What strain along [111] under uniaxial stress brings the Fermi velocity of AlFeCo2 (Heusler) to 4.750 ×10⁵ m/s? We accept anything within 0.009 ×10⁵ m/s and find it with LDA calculations in FLEUR. The geometry of each crystal comes from an earlier relaxation with r2SCAN. Keep in mind that runs are possible only at -1.5, -0.75, 0, +0.75 and +1.5 %, and at no other setting.

First we try -0.75 %. The result is 4.658 ×10⁵ m/s. The value is below the target, and one point doesn't show us the direction. A second run at +0.75 % gives 4.745 ×10⁵ m/s. This result is close enough to the target of 4.750 ×10⁵ m/s, which ends the search.